## A survey of single layers in search of a wanted electron affinity

To find a crystal among 11 single layers whose electron affinity is 2.92 eV, within 0.10 eV, we run PBEsol calculations in VASP 6.6.1 for one candidate at a time.

For each candidate the band gap is already known from earlier calculations. These values are collected below.

```
candidate   band gap (eV)
Na2SnH6S6            2.70
Zr3TiS8              0.62
PdS2                 1.28
ZnTe                 0.87
BiAsN2F2             2.40
ZrHfSnS6             1.02
HfSn3Se6S2           0.24
CdMoSeO6             3.34
AlS                  1.83
HfPtSnSe6            0.69
LuCl3                5.33
```

Since earlier results for single layers show that a larger band gap mostly goes with a smaller electron affinity, this trend serves as a guide in the search. The search opens with CdMoSeO6, whose electron affinity is 5.12 eV. This is too high, so we turn to a crystal with a larger band gap: LuCl3, with 5.33 eV. It gives 2.94 eV. This is the crystal that was sought, so the search ends here.